Which of 8 crystals of space group R3m that contain nitrogen has a longitudinal speed of sound of 4.155 km/s, within 0.100 km/s? To find out, the longitudinal speed of sound was calculated for one candidate after another with PET-MAD-S 1.6 in UPET 0.3.1.

Below is a table of the candidates with their mean atomic mass, which is already known.

```json
[
  {"candidate": "Hf4TiC2N3", "mean atomic mass (u)": 82.79},
  {"candidate": "ZrMoCN", "mean atomic mass (u)": 53.30},
  {"candidate": "Ga4InAs4N", "mean atomic mass (u)": 70.74},
  {"candidate": "HfMoCN", "mean atomic mass (u)": 75.11},
  {"candidate": "InTlPN", "mean atomic mass (u)": 91.05},
  {"candidate": "TiTaNb2N4", "mean atomic mass (u)": 58.83},
  {"candidate": "TiNbN2", "mean atomic mass (u)": 42.20},
  {"candidate": "TiMoCN", "mean atomic mass (u)": 42.46}
]
```

The choice of candidates was guided by earlier results for crystals of space group R3m that contain nitrogen, in which a higher mean atomic mass is mostly accompanied by a lower longitudinal speed of sound. I began with TiNbN2, which gives 6.915 km/s. Since the result is too high, I moved to Hf4TiC2N3, whose mean atomic mass is higher at 82.79 u, and this gives 6.066 km/s. The value is above the target, so the next candidate has a higher mean atomic mass. This is InTlPN (91.05 u), which gives 4.139 km/s. This lies close enough to the target of 4.155 km/s, so the search ended with this crystal after three runs.